The aim is to find which of 11 crystals that contain silver has a maximum atomic spin moment of 2.72 μB, to within 0.10 μB. The maximum atomic spin moment is calculated for one candidate at a time with LDA in SIESTA. The crystal structures were relaxed beforehand with PBEsol, a different method from the one used for the values here.

Earlier calculations give the following values of density of states near the Fermi level for the candidates.

```
candidate               DOS within 0.2 eV of the Fermi level (states/eV per atom)
K2AgRuF6 (Fm-3m)                                                              0.8
Co2NiAg (P4/mmm)                                                              1.5
CoAg (P4/mmm)                                                                 1.4
Mn2CuAgP2 (Pmm2)                                                              0.3
K2MnAgF6 (Fm-3m)                                                              0.2
Mn3Al5Ag2 (P4/mmm)                                                            0.5
Ti2AlAg (I4/mmm)                                                              1.3
Ba2CoAg2Se2O2 (I4/mmm)                                                        0.5
CuAg2Rh (P4/mmm)                                                              0.9
HfTiAg3 (P4mm)                                                                0.5
NiAg (P-3m1)                                                                  1.2
```

Earlier results for crystals that contain silver show that those with a higher density of states near the Fermi level mostly have a smaller maximum atomic spin moment, and this guides the choice of candidates. Mn3Al5Ag2 is taken first, and its maximum atomic spin moment is 2.17 μB. The value falls short of the target, so the next candidate should have a lower density of states near the Fermi level. Mn2CuAgP2, at 0.3 states/eV per atom, gives 2.69 μB. With this the search is complete after two runs: this is the crystal required.